**The minimum direct gap of ScNbO4 (P-4m2) as a function of pressure: locating a target value**

We look for the pressure that brings the minimum direct gap of ScNbO4 (P-4m2) to 2.17 eV, allowing a tolerance of 0.01 eV. The calculations use PBEsol in SIESTA. Calculations are available only at 0, 5, 10, 15 and 20 GPa, so the answer has to be one of these settings.

The first run, at 0 GPa, gives 2.07 eV. 10 GPa comes next, because the first run sat at an extreme of the range and fell short. It gives 2.14 eV. A linear estimate based on the last two results gives about 14.3 GPa. The closest setting available is 15 GPa, and there the result is 2.18 eV. This is within the tolerance, so the search ends here.